The search is for a crystal among 9 crystals of space group P-3m1 that contain germanium whose density is 9.4 g/cm³ within 0.1 g/cm³. Calculations with PET-OMat-S in UPET are done for one candidate at a time.

Already known for each candidate is the mean atomic mass, as listed here:

| candidate | mean atomic mass (u) |
|---|---|
| GeSn2S3 | 67.7 |
| NiRh2Ge3 | 80.4 |
| Ge3SeS2 | 60.2 |
| Na2PtGeO4 | 47.2 |
| Ni2RuGe6 | 72.7 |
| Na2NiGeO4 | 30.2 |
| SiGe | 50.4 |
| Ge3C | 57.5 |
| Na2PdGeO4 | 36.1 |

For crystals of space group P-3m1 that contain germanium, earlier results show that a higher mean atomic mass mostly goes with a higher density. This was used to guide the choice.

Starting with Ge3SeS2, a value of 4.8 g/cm³ is found. To bring the result up, NiRh2Ge3 was tried, having a higher mean atomic mass of 80.4 u. It gives 9.4 g/cm³. The search therefore stops here, since this is the crystal that was sought.